Which of 15 crystals of space group P1 has a band gap of 1.6 eV, within 0.2 eV? This is answered by calculating the band gap of one candidate at a time, with PBEsol in Quantum ESPRESSO.

Listed below is the formation energy for each candidate, known from calculations carried out earlier.

\begin{tabular}{lr}
\hline
candidate & formation energy (eV/atom) \\
\hline
Na2Ga2Si3GeO12 & -2.360 \\
K2Li8NbVO10 & -2.217 \\
Fe4SbAs3S4 & -0.549 \\
GeCO4 & -1.331 \\
ZnAl6In3 & 0.110 \\
Hf3Si2Ge2SnO16 & -2.516 \\
SiGe3As4O2 & -0.452 \\
Al3Ga3PN5 & -0.809 \\
GeSnSb2Te5 & -0.103 \\
Si3GeSnC & 0.221 \\
Sc2GeTe2Se2 & -0.952 \\
SiGeN2O & -1.203 \\
AlGa7C2O8 & -1.493 \\
AuPtGe5Sn3 & -0.102 \\
Al2GaAs2P & -0.425 \\
\hline
\end{tabular}

Within crystals of space group P1, previous results show an opposite trend between the two properties: as the formation energy increases, the band gap mostly decreases. The next candidate is chosen with this in mind.

The first candidate is AlGa7C2O8, and its band gap comes out as 2.9 eV. To bring the result down, the search picks a crystal with a higher formation energy: Al3Ga3PN5 (-0.809 eV/atom). It gives 1.6 eV. With this result the search is complete. It took two runs in total.